**Using pressure to adjust the minimum direct gap of LaScO3 (P3m1)**

Our task is to find the pressure that brings the minimum direct gap of LaScO3 (P3m1) to 3.85 eV, within 0.01 eV. Each trial is a calculation with PBEsol, run in VASP. The available settings are limited to 0, 3, 6 and 12 GPa. Other settings cannot be computed.

The first run, at 0 GPa, gives 3.77 eV. The opening run, at one extreme of the settings, fell short of the target. Because of this, only settings on one side are left. We try 6 GPa next and obtain 3.92 eV.

A linear estimate from the last two runs puts the target at about 3.2 GPa. The closest setting we can use is 3 GPa, and it gives 3.85 eV. That is close enough to 3.85 eV, and we can stop here.